This search goes through 11 films with (11-20) faces one at a time, calculating the electron affinity with PW91 in Quantum ESPRESSO, until one reaches 4.825 eV within 0.090 eV. All structures were relaxed with PBEsol before these calculations.

Previous calculations provide the band gap for every candidate, listed below.

| candidate | crystal structure | film | band gap (eV) |
|---|---|---|---|
| InN(11-20) | wurtzite | 5.3 Å | 0.4 |
| BeO(11-20) | wurtzite | 8.1 Å | 6.0 |
| Sc2Al3Ga5N10(11-20) | – | 8 Å, Sc at the surface | 2.1 |
| LaAlO3(11-20) | R-3c | 10.7 Å | 3.8 |
| BiP(11-20) | R3m | 6.1 Å | 0.3 |
| Y2Al3Ga5N10(11-20) | – | 8 Å, Y at the surface | 1.7 |
| CaZn2SbAs(11-20) | P3m1 | 8.5 Å | 0.8 |
| Pb2SeS(11-20) | R-3m | 8.5 Å | 1.2 |
| Al3Ga5In2N10(11-20) | – | 8 Å, In at the surface | 1.5 |
| MgZn2S3(11-20) | P3m1 | 7.7 Å | 2.7 |
| GaAlN2(11-20) | – | 8 Å, Al at the surface | 2.2 |

The choice is guided by earlier results for films with (11-20) faces: in these, a larger band gap usually comes with a smaller electron affinity. The search starts with BeO(11-20), giving 1.414 eV. That is too low, so next is a crystal with a smaller band gap: InN(11-20), at 0.4 eV. It gives 4.836 eV. This crystal matches the target of 4.825 eV, and the search stops.